The aim is to find which of 10 indium-doped crystals has a change in volume per atom of 2.309 %, to within 0.200 %. The change in volume per atom is calculated with PET-OMat-S in UPET, one candidate at a time. Earlier calculations provide the distance to the site's neighbours of every candidate, as listed in the following table.

```
candidate    crystal structure                                                               defect  mean distance to neighbours (Å)
Cu2HgGeS4                I-42m  In-doped, +1.5% biaxial strain in the (001) plane, cell of 32 atoms                             2.55
SiGe3O8                   Cmmm                                           In-doped, cell of 48 atoms                             2.09
Zn2Sn2Sb3As                 C2                                           In-doped, cell of 32 atoms                             2.80
HfSi2SnO8                I-4m2                                           In-doped, cell of 36 atoms                             1.99
ZnMoO4                    P2/c                                           In-doped, cell of 24 atoms                             2.17
SiGe5Sn2                  P3m1                                           In-doped, cell of 32 atoms                             2.61
Co                         fcc                                           In-doped, cell of 27 atoms                             2.61
CdSe               zinc blende                                           In-doped, cell of 32 atoms                             2.66
LaCu4Pd                    R3m                                           In-doped, cell of 24 atoms                             2.89
Li2SiO3                 Cmc2_1                                           In-doped, cell of 36 atoms                             2.06
```

The choice is guided by earlier results for indium-doped crystals: within that group, those with a larger distance to the site's neighbours mostly show a smaller change in volume per atom.

Beginning with In-doped Li2SiO3, the result is 5.357 %. Too high, so the search moves to a larger distance to the site's neighbours. In-doped SiGe5Sn2, at 2.61 Å, yields -0.134 %. The value is too low. A crystal with a smaller distance to the site's neighbours is taken next, In-doped ZnMoO4 (2.17 Å), and gives 2.336 %. This crystal matches the target within the tolerance and is the one sought.